### A density target and a screen of crystals that contain tin

To find a crystal among 14 crystals that contain tin with a density of 4.83 g/cm³ (within 0.20 g/cm³), I calculated candidates one at a time using PET-OMAD-S in UPET 0.3.1.

Already known for every crystal is the mean atomic mass, given in the table below.

```
candidate     structure  mean atomic mass (u)
Si2SnPbS6            R3                  57.4
SrAg2Sn2         I4/mmm                 108.2
Ti2SnC         P6_3/mmc                  56.6
Si9Sn5              R3m                  60.5
Li4SnO4            I4/m                  23.4
Zn4Si2GeSnN8         P1                  38.8
Cu3AuSn4          P-6m2                 107.8
Si3Ge3Sn4          Imm2                  77.7
Si2GeSn2           Imm2                  73.2
Nb6IrSn            Pm-3                 108.5
LiMgPtSn          F-43m                  86.3
HfGeSn2N4            Cm                  68.1
SiSn8C             Imm2                  99.0
Si22GeSn             P1                  33.7
```

The choice is guided by a trend seen in earlier results for crystals that contain tin: a higher mean atomic mass mostly goes with a higher density.

1. A first run on Si2SnPbS6 yields 3.62 g/cm³.
2. With the last result too low, Si2GeSn2 follows (mean atomic mass 73.2 u, which is higher), and it gives 4.71 g/cm³.

It falls within the tolerance, so the crystal has been found.